Finding the pressure that gives ZrHf4O10 (C2/m) its target minimum direct gap

This memo tracks a search: for ZrHf4O10 (C2/m), what pressure brings the minimum direct gap to 3.747 eV within 0.005 eV? Each run uses PBEsol in Quantum ESPRESSO. The choice is restricted to the settings we can actually run, which are 0, 2.5, 5 and 10 GPa.

First up is 0 GPa, giving 3.694 eV. Run one was already at the end of the range, and the value was too low. That leaves one direction to go, so the next run used 2.5 GPa. Result: 3.722 eV. From the last two runs, a linear estimate lands at about 4.7 GPa. The closest setting we can use is 5 GPa. Result: 3.750 eV. That result is within the tolerance, which wraps up the search after three runs.

For reference, here are all the runs described above, in the order they were made:

```json
[
  {"pressure (GPa)": 0, "minimum direct gap (eV)": 3.694},
  {"pressure (GPa)": 2.5, "minimum direct gap (eV)": 3.722},
  {"pressure (GPa)": 5, "minimum direct gap (eV)": 3.750}
]
```